Locating a target value of ionisation energy among films with (11-20) faces

This section describes a search among 12 films with (11-20) faces for an ionisation energy of 6.309 eV (tolerance 0.070 eV). Candidates were calculated sequentially with LDA in CP2K 2026.2. The structures employed here were taken from earlier relaxations performed with PBE.

The band gap of each candidate, as known from earlier calculations, is listed in the table below.

```
candidate           crystal structure             film  band gap (eV)
Cu3Ag2BrCl4(11-20)                R3m            3.9 Å          1.048
AlGaInN3(11-20)                  P3m1            9.9 Å          0.911
Al2Ga2InSb5(11-20)                R3m            4.5 Å          1.138
InAgS2(11-20)                    R-3m            7.6 Å          2.417
Cd4HgS5(11-20)                    R3m            4.2 Å          1.824
K4ZnP2(11-20)                    R-3m            5.7 Å          0.565
Si2Ge3Sn(11-20)                  P3m1  4.1 Å, H-capped          1.913
SiGe2Sn(11-20)                    R3m  6.3 Å, H-capped          1.187
Cd3TeSe2(11-20)                  P3m1            9.0 Å          1.206
MgZn3SeS3(11-20)                  R3m            3.9 Å          2.919
ScZnInO4(11-20)                   R3m            3.4 Å          2.163
In3AsP2(11-20)                   P3m1            8.5 Å          0.969
```

For films with (11-20) faces, earlier calculations indicate that the ionisation energy is mostly higher where the band gap is larger. This relation informed the order in which candidates were examined. The first candidate is Al2Ga2InSb5(11-20), for which the ionisation energy comes out at 5.151 eV. This is too low, so a crystal with a larger band gap was chosen next: Cd4HgS5(11-20), with a band gap of 1.824 eV. It gives 6.088 eV. A straight line through the last two results puts the target at a band gap of about 1.986 eV. Of the remaining candidates, Si2Ge3Sn(11-20) comes closest (1.913 eV), and it gives 4.893 eV. The result for Si2Ge3Sn(11-20) moved away from the target, contrary to the rule of thumb, so the band gap is evidently not the only factor. Since the result is too low, a candidate with a larger band gap was selected, namely InAgS2(11-20) (2.417 eV), which gives 6.618 eV. From the last two results, a linear estimate gives a band gap of approximately 2.327 eV. Among the candidates not yet calculated, ScZnInO4(11-20) (2.163 eV) is nearest, and its value is 6.353 eV. This is the crystal sought, identified after five runs.